### Searching crystals of three elements for a target Young's modulus

Calculations with PET-OMAD-S in UPET, performed for one candidate at a time, were used to find which of 11 crystals of three elements has a Young's modulus of 116 GPa, within 10 GPa.

Below, the candidates are listed together with their mean nearest-neighbour distance, taken from earlier calculations.

| candidate | structure | mean nearest-neighbour distance (Å) |
|---|---|---|
| MgZnO2 | Cm | 1.969 |
| YTlTe2 | R-3m | 3.142 |
| GeSeS | Pc | 2.281 |
| SrZn2As2 | P-3m1 | 2.640 |
| AlIn6Sb7 | I-4m2 | 2.790 |
| Ti3PtSi4 | Pm | 2.457 |
| Pb3SeS2 | Cmmm | 2.963 |
| ZrHf5N6 | C2/m | 2.233 |
| In6BiSb5 | P-4m2 | 2.829 |
| Al2SbP | R3m | 2.447 |
| LuTi3N4 | Pm-3m | 2.165 |

Among crystals of three elements, a larger mean nearest-neighbour distance has mostly gone with a lower Young's modulus in earlier results. The search was guided by this relation.

The first candidate, GeSeS, gives a Young's modulus of 31 GPa. With the value below the target, we turned to MgZnO2, whose mean nearest-neighbour distance is smaller at 1.969 Å, giving 111 GPa. Since its value matches the target of 116 GPa within the tolerance, this crystal is the one that was looked for.